# Finding the pressure that gives Si3Ge (P3m1) a target band gap

For Si3Ge (P3m1), find the pressure that gives a band gap of 0.154 eV, to within 0.008 eV. You compute each setting with rev-vdW-DF2 in VASP. You start from structures that were already relaxed with PBEsol. For this task, you pick your runs from 0, 2, 4 and 8 GPa and from nothing else.

A first calculation at 0 GPa gives 0.306 eV.

The first value is too high, and the setting behind it already lies at the edge of the range. The remaining candidates all lie on one side, and 4 GPa comes next. It yields 0.226 eV.

The last two runs, joined by a straight line, suggest about 7.6 GPa. The closest available choice is 8 GPa, and it yields 0.149 eV.

That meets the target within the tolerance. The search ends here, after three runs.